Calculations with LDA in SIESTA, done for one candidate at a time, are used to find which of 14 crystals that contain niobium has a mean nearest-neighbour distance of 2.056 Å, within 0.030 Å. Below, each candidate appears with its known mean atomic mass.

```
candidate   structure  mean atomic mass (u)
NbWS4              Cm                  67.5
Ta2Nb2MoC5       R-3m                  70.4
Ta3Nb3PN5          C2                  76.9
NbVC             P2/m                  52.0
NbC         NiAs type                  52.5
NbInS4           R-3m                  56.0
NbAlO4           C2/m                  30.6
TiNbMo2          Imm2                  83.2
KYNb2O6         I-42m                  41.0
NbVIr2O8         Imm2                  54.7
TaNbO5           I4mm                  50.6
Ta2Nb3P5         R-3m                  79.5
HfNb7N8          P2/m                  58.8
TaNbCN           Imm2                  75.0
```

Among crystals that contain niobium, a higher mean atomic mass has mostly gone with a larger mean nearest-neighbour distance in earlier results, and the search uses this as a guide.

Starting with NbWS4, the calculation gives 2.404 Å. This is too high, so a crystal with a lower mean atomic mass comes next: TaNbO5, whose mean atomic mass is 50.6 u. It gives 1.893 Å. Linear estimate from the last two results: a mean atomic mass of about 56.0 u. Nearest among those left is NbInS4 with 56.0 u. Its result is 2.535 Å. From a linear estimate through the last two results, the target lies near a mean atomic mass of 52.0 u. The closest remaining candidate is NbVC, at 52.0 u, which gives 2.050 Å. With this crystal found, the search is complete after four runs.